Screening crystals that contain germanium by minimum direct gap

Question: which of 13 crystals that contain germanium has a minimum direct gap of 4.178 eV, within 0.200 eV? The minimum direct gap is calculated one candidate at a time with GLLB-SC in GPAW 26.7.0. Structures were relaxed beforehand with LDA.

Already available for all candidates is the mean atomic mass:

\begin{tabular}{lrr}
\hline
candidate & structure & mean atomic mass (u) \\
\hline
ZnAg2GeS4 & I-4 & 60.25 \\
Zn2GeSnO6 & R3 & 41.81 \\
Mg2SiGeO6 & R3 & 24.53 \\
GeSnTe2 & Cm & 111.63 \\
GeSnO4 & Pmn2\_1 & 42.56 \\
SiGeN2O & Cm & 28.95 \\
Ge5Te4S & Cm & 90.56 \\
Cs2GeCl6 & Fm-3m & 61.24 \\
TiPtGe & half-Heusler & 105.19 \\
Si3Ge3N8 & C2 & 29.59 \\
SiGe3 & P6\_3mc & 61.49 \\
Si5GeN8 & I-4 & 23.22 \\
Mg2TiGeO6 & R3 & 26.51 \\
\hline
\end{tabular}

In earlier results for crystals that contain germanium, mean atomic mass and minimum direct gap mostly move in opposite directions: a higher mean atomic mass goes with a smaller minimum direct gap. The next candidate is chosen on that basis.

Run 1, SiGeN2O: 6.111 eV. Too high, so a crystal with a higher mean atomic mass is next: ZnAg2GeS4 (mean atomic mass 60.25 u). It gives 2.041 eV. A straight line through the last two results puts the target at a mean atomic mass of about 43.82 u. Nearest remaining: GeSnO4 (42.56 u), which gives 3.265 eV. Linear estimate: target near mean atomic mass 29.36 u. Si3Ge3N8, at 29.59 u, is closest among those left and gives 5.061 eV. Drawing a straight line through the last two results gives about 35.97 u for the mean atomic mass. Of those left, Zn2GeSnO6 (41.81 u) is nearest: 4.175 eV. The result is close enough to 4.178 eV, and the search ends with this crystal.